### The volume per atom of YNiSb (half-Heusler) as a function of strain along [001] under uniaxial stress

The aim was to find the strain along [001] under uniaxial stress at which YNiSb (half-Heusler) has a volume per atom of 20.06 Å³, to within 0.03 Å³, using LDA calculations in GPAW 26.7.0. The available runs are restricted to -1.5, 0, +1.5 and +3 %, and intermediate settings were not computed.

We started at 0 %, which gives 19.86 Å³. So far the result is too low. Because stretching a crystal usually gives it more volume, the search continued with +3 % and obtained 20.24 Å³. From a straight line through the two latest points, the target should lie at about +1.6 %. The closest setting, +1.5 %, gives 20.05 Å³. This is within the tolerance, which ends the search after three runs.

A complete list of these runs, in the order in which they were made, is given in the table that follows.

| strain (%) | volume per atom (Å³) |
|---|---|
| 0 | 19.86 |
| 3 | 20.24 |
| 1.5 | 20.05 |